## Screening crystals that contain tin by estimated Vickers hardness

Among 15 crystals that contain tin, we look for one with an estimated Vickers hardness of 7.03 GPa, within 0.40 GPa. The estimated Vickers hardness is calculated for one candidate at a time with PET-MAD-S 1.6 in UPET.

For each of the candidates, the bulk modulus is known from previous calculations:

\begin{tabular}{lrr}
\hline
candidate & structure & bulk modulus (GPa) \\
\hline
Si4Ge7Sn3 & R3m & 63.97 \\
SiGeSn2 & R3m & 49.83 \\
GeSn5N8 & R-3m & 187.80 \\
Si2Ge3Sn & Cmc2\_1 & 67.75 \\
Sn5C3 & P-43m & 88.52 \\
Ge3Sn3N8 & R3 & 149.78 \\
Si4GeSnN8 & Pm & 210.23 \\
Si4GeSn3 & Pm & 61.42 \\
Ge5SnN8 & Pm & 155.76 \\
Si12Ge3Sn & Cm & 79.61 \\
Si2Ge2SnC & P3m1 & 86.47 \\
Si4GeSn & Imm2 & 74.45 \\
Ge2SnN4 & R3m & 211.59 \\
Si5Ge4SnC2 & Cm & 96.81 \\
Si11Sn5 & Pm & 67.02 \\
\hline
\end{tabular}

For crystals that contain tin, earlier results suggest a useful rule: where the bulk modulus is higher, the estimated Vickers hardness is mostly higher too. This helps decide which candidate to try.

Starting with Si5Ge4SnC2, we find an estimated Vickers hardness of 9.47 GPa. The last result lies above the target, which calls for a lower bulk modulus. The candidate Si4Ge7Sn3, at 63.97 GPa, yields 5.34 GPa. A straight line through the last two results puts the target at a bulk modulus of about 77.41 GPa. Of the candidates left, Si12Ge3Sn comes nearest (79.61 GPa), and it gives 7.46 GPa. Joining the last two results with a straight line points to a bulk modulus near 76.44 GPa. The closest remaining candidate is Si4GeSn, at 74.45 GPa, which yields 6.80 GPa. This is close enough to the target of 7.03 GPa, so this crystal is the one the search was looking for, found after four runs.